PbTe (rock salt): finding the right biaxial strain in the plane normal to [111] for a target pressure

What biaxial strain in the plane normal to [111] puts the pressure of PbTe (rock salt) at 0.26 GPa? Within 0.04 GPa is good enough. We try settings one by one with LDA in the unnamed plane-wave code. Runs are possible at -2.5, -1.25, -0.83, -0.42, +0.83, +1.25 and +1.67 %. That's the full list.

The first run is at -2.5 %, and it gives 1.16 GPa. Our value is too high. Because stretching a crystal lowers the pressure in it, the next step is -1.25 %. It gives 0.57 GPa.

Put a straight line through those two points. The target sits at roughly -0.59 %. We run -0.42 %, the nearest setting, and get 0.19 GPa. Between -1.25 % and -0.42 % the value crosses the target. So -0.83 % is next. It comes out at 0.37 GPa. Look at -0.83 % and -0.42 %. They are next to each other, and 0.26 GPa lies between their results. But neither is within the tolerance. -0.42 % is closer, with 0.19 GPa. If we join the two results with a straight line, we reach 0.26 GPa at roughly -0.58 %.